Among 9 crystals that contain palladium, the one with a Debye temperature of 341.97 K, within 9.00 K, was sought by calculating one candidate after another with MACE-MPA-0 in MACE.

Earlier calculations give the mean nearest-neighbour distance of every candidate, and these values are collected in the following table.

```
candidate            mean nearest-neighbour distance (Å)
FeCo3Ni3Pd (P4mm)                                  2.512
Ni3PdSi4 (R3)                                      2.372
Ti4CuPd (P4/mmm)                                   2.609
PdPt3Te5Se3 (R3)                                   2.667
Fe2CoNi4Pd (P4/mmm)                                2.511
AgPd (P4/mmm)                                      2.861
Co3PdPt2 (P3m1)                                    2.576
NiPdSi (P3m1)                                      2.347
CoNiPdSi6 (P3m1)                                   2.334
```

Among crystals that contain palladium, a larger mean nearest-neighbour distance has mostly gone along with a lower Debye temperature in earlier results, which served as a guide in this search.

1. The first candidate is CoNiPdSi6, whose Debye temperature comes out as 404.59 K.
2. The value is too high, which points to a crystal with a larger mean nearest-neighbour distance, and Fe2CoNi4Pd, whose mean nearest-neighbour distance is 2.511 Å, yields 462.79 K.
3. The result for Fe2CoNi4Pd moved away from the target, against the rule of thumb, so the mean nearest-neighbour distance is evidently not all that counts. The search goes on. Since the result lies above the target, the next candidate has a larger mean nearest-neighbour distance. It is PdPt3Te5Se3, at 2.667 Å, and it gives 193.44 K.
4. Drawing a straight line through the last two points gives a mean nearest-neighbour distance of roughly 2.581 Å for the target, and the nearest remaining candidate, Co3PdPt2 (2.576 Å), yields 346.94 K.

This crystal meets the target within the tolerance and ends the search.